# Matching a wanted formation energy among crystals that contain zirconium

The task is to find, among 12 crystals that contain zirconium, one with a formation energy of -2.153 eV/atom within 0.100 eV/atom. The formation energy is calculated with LDA in CP2K 2026.2, candidate by candidate.

The table lists the mean nearest-neighbour distance of each candidate as obtained in earlier calculations.

| candidate | structure | mean nearest-neighbour distance (Å) |
|---|---|---|
| ZrTe2 | Pa-3 | 2.8862 |
| ZrSnS4 | P2/m | 2.5320 |
| ZrSiO4 | F-43m | 1.6678 |
| ZrTiN2 | C2/m | 2.1322 |
| ZrMoS4 | P-6m2 | 2.4632 |
| ZrSnSe4 | P2/m | 2.6692 |
| Zr2CS | P6_3/mmc | 2.3775 |
| ZrMn2SnO6 | R3 | 2.0331 |
| Zr3Te2S | R32 | 2.7668 |
| Cs2ZrZn3F12 | R-3m | 2.0804 |
| ZrO2 | CdI2 type | 2.0907 |
| ZrTiSi2 | P2_1/m | 2.5105 |

For crystals that contain zirconium, earlier results link a larger mean nearest-neighbour distance mostly to a higher formation energy. The next candidate is chosen accordingly. Starting with ZrSnSe4, we obtain a formation energy of -0.791 eV/atom. Too high. We move to a smaller mean nearest-neighbour distance and take ZrTiN2 (2.1322 Å), which gives -2.211 eV/atom. The target of -2.153 eV/atom is met, and the search ends with this crystal.